### Selecting among crystals of three elements by band gap

We search 10 crystals of three elements for a band gap of 2.11 eV, allowing 0.10 eV. One candidate at a time is calculated with SCAN in GPAW. The crystal structures had been relaxed with r2SCAN before these calculations. Known values of the mean atomic mass for the candidates are listed here.

```
candidate  structure  mean atomic mass (u)
Ta5MoN6        P-6m2                    90
ZnBeS2         P-4m2                    35
LaPd2Ge2      I4/mmm                    99
Zn3CdS4        P-4m2                    55
MgGeN2          R-3m                    31
ZnCd2O3        P-6m2                    56
LiIn2Ge      Heusler                    77
GaInAs2          R3m                    84
Na2PtH6        Fm-3m                    27
HfGe3O8         P2/m                    44
```

For crystals of three elements, earlier results link mean atomic mass and band gap: where the mean atomic mass is higher, the band gap is mostly smaller. This trend guides the choice.

Starting with ZnBeS2, the band gap comes out as 3.52 eV. The result is too high. With a higher mean atomic mass of 56 u, ZnCd2O3 is next and gives 0.00 eV. Joining the last two results by a straight line gives a mean atomic mass of about 43 u. Among those left, HfGe3O8, at 44 u, is nearest. Its result is 2.10 eV. The match is within the tolerance, so the search over crystals is complete.